The task: find the pressure at which CdSe (wurtzite) has a band gap of 0.54 eV, to within 0.01 eV. Each run is an LDA calculation in VASP. Only the settings 0, 2, 4 and 6 GPa are available for runs.

Start with 0 GPa: the result is 0.47 eV. The first result, taken at an end of the range, was too low. That leaves settings on one side only, so we go on with 2 GPa, which yields 0.54 eV. This is within the tolerance, so the search stops here.